Here we search 11 crystals that contain vanadium for one with a bulk modulus of 178.9 GPa, with a tolerance of 6.0 GPa. Each step is a PET-OMat-S calculation in UPET 0.3.1 for a single candidate. The table below lists the formation energy of each candidate, taken from earlier calculations.

| candidate | formation energy (eV/atom) |
|---|---|
| V8Al2C3N3 (P3m1) | -0.759 |
| TaVCo2 (P4/mmm) | -0.136 |
| VCrB2 (C2/m) | -0.688 |
| Ti2VCN2 (I4mm) | -1.257 |
| Ti5VC6 (C2/m) | -0.814 |
| HfVSi2 (Pmn2_1) | -0.590 |
| TiVGe4 (F222) | -0.298 |
| Hf2TiVMo8 (P-4m2) | 0.013 |
| VCr3Si4 (R3) | -0.323 |
| V6AlSiC4 (P-6m2) | -0.553 |
| VGaSb (P3_112) | -0.002 |

Among crystals that contain vanadium, earlier results show that the bulk modulus is mostly lower when the formation energy is higher. This guides our choice of candidate.

1. The first candidate is V6AlSiC4, and its bulk modulus comes out as 198.8 GPa.
2. We are above the target, so we go to VCr3Si4, whose formation energy of -0.323 eV/atom is higher. This gives 177.6 GPa.

This lies within the tolerance, so the search ends with this crystal.